The question is which of 8 crystals of four elements has an elastic constant C33 of 112.2 GPa, within 8.0 GPa. The elastic constant C33 is calculated with SevenNet-0 in SevenNet 0.13.0, one candidate after the other.

The following table gives the known volume per atom of the candidates. All values are from earlier calculations.

| candidate | volume per atom (Å³) |
|---|---|
| ZnCrGaFe (P4mm) | 12.9 |
| Zr2HfSiO8 (I-4) | 11.0 |
| Ti2Ta2Co5Ni (P4/mmm) | 13.2 |
| Y2ScAlN4 (R-3m) | 12.4 |
| FeRuBi2O6 (R3) | 13.2 |
| ZnGeAsP (R3m) | 22.1 |
| Li2TaBiO6 (R3) | 11.5 |
| SrZrNi2Sb2 (R3m) | 23.3 |

Earlier results for crystals of four elements show that those with a larger volume per atom mostly have a lower elastic constant C33. This guides the choice.

First we calculate SrZrNi2Sb2. The elastic constant C33 is 76.8 GPa. Below the target, so we move to a smaller volume per atom. ZnGeAsP has 22.1 Å³ and gives 115.9 GPa. This is the crystal the search looked for.